This section asks which share of Au replaced by Pt gives AgAu4 (P-1) a mean nearest-neighbour distance of 2.750 Å, within 0.001 Å. Each run is a PBEsol calculation in VASP. Runs can be carried out at 0, 25, 62.5, 75 and 100 % but not in between or beyond these settings.

At 100 %, the starting point, the result is 2.747 Å. With the first run already at an end of the range and its value too low, there was just one direction left to go. Moving that way to 62.5 % gave 2.775 Å.

Because the target sits between the values at 62.5 % and 100 %, we choose 75 % next and obtain 2.750 Å. Since this lies within the tolerance, no further runs are needed.